The mean nearest-neighbour distance of GaAlN2 (P-4m2) should come to 1.8542 Å, within 0.0020 Å. I search over the thickness of a film with (100) faces, with SevenNet-0 in SevenNet 0.13.0. Runs are possible at 4.7, 7.9, 11 and 14.1 Å only.

First run, at 7.9 Å: 1.8826 Å. The value is too high, and one run gives no direction. Second run at 4.7 Å: 1.8537 Å. That is within the tolerance, so I stop here.